A crystal is sought among 8 crystals of space group Cmc2_1 whose mean nearest-neighbour distance lies within 0.030 Å of 1.859 Å. The candidates are calculated in turn with PBE, run in SIESTA. Known mean atomic masses of the candidates:

| candidate | mean atomic mass (u) |
|---|---|
| Rb2S3 | 53.42 |
| K2S3 | 34.88 |
| PdPt2Te3 | 146.56 |
| BaNiF4 | 45.34 |
| Li2GeO3 | 22.42 |
| CoPt3Si4 | 94.56 |
| K2SiO3 | 25.71 |
| Cs2S3 | 72.40 |

The choice is guided by a trend seen in earlier results for crystals of space group Cmc2_1: where the mean atomic mass is higher, the mean nearest-neighbour distance is mostly larger. We start with CoPt3Si4, which gives 2.366 Å. The last value is too high. Choosing a lower mean atomic mass leads to K2S3, with a mean atomic mass of 34.88 u, which gives 2.553 Å. Against the rule of thumb, K2S3 lies further from the target than the previous candidate. Factors other than the mean atomic mass also play a part. The search continues. Since the value exceeds the target, we turn to a crystal with a lower mean atomic mass, Li2GeO3 (22.42 u). Its result is 1.845 Å. This matches the target of 1.859 Å within the tolerance. The crystal sought has been found.